# Search over biaxial strain in the (0001) plane for a chosen density of states near the Fermi level in NbWTeS3 (P3m1)

At which biaxial strain in the (0001) plane does the density of states near the Fermi level of NbWTeS3 (P3m1) come to 0.57 states/eV per atom, within 0.02 states/eV per atom? Calculations with rev-vdW-DF2 in CP2K are used to answer this. The structures used had previously been relaxed with PBE+D3(BJ). Calculations are available only at the following settings: -3, -2, -1 and 0 %.

At 0 %, the first run yields 0.73 states/eV per atom. The first run was made at a setting at one end of the range, and its value was too high, so only settings on one side remain. The next run therefore uses -1 %, which gives 0.56 states/eV per atom. This is within the tolerance, and the search ends after two runs.